This section describes a search for the share of S replaced by Se that brings the mean nearest-neighbour distance of PbS (rock salt) to 3.05 Å, within 0.01 Å. All runs use PET-OMAD-S in UPET. The set of admissible settings is restricted to 0, 25, 50, 75 and 100 %.

A first calculation is carried out at 75 %. It gives 3.03 Å. The result lies below the target. To establish which way the value moves, a further run is made at 50 %. It yields 3.00 Å. The straight line through the two latest results crosses the target at about 92 %. Accordingly, the next run is made at 100 %, the closest available setting. It gives 3.05 Å. This is sufficiently close to 3.05 Å, and the search concludes at this point.